### Locating the share of Ag replaced by Au at which Ag (fcc) attains a required longitudinal speed of sound

To identify the share of Ag replaced by Au giving a longitudinal speed of sound of 3.13 km/s (tolerance 0.03 km/s) for Ag (fcc), we performed r2SCAN calculations in the unnamed code at several settings. Runs are available at 0, 25, 50, 75 and 100 % and at no other settings.

The first run, at 75 %, gives 3.22 km/s. Since the first value is above the target and its dependence on the setting is not yet known, a second run at 100 % was made. The result is 3.11 km/s. This lies within the tolerance, and the search ends here.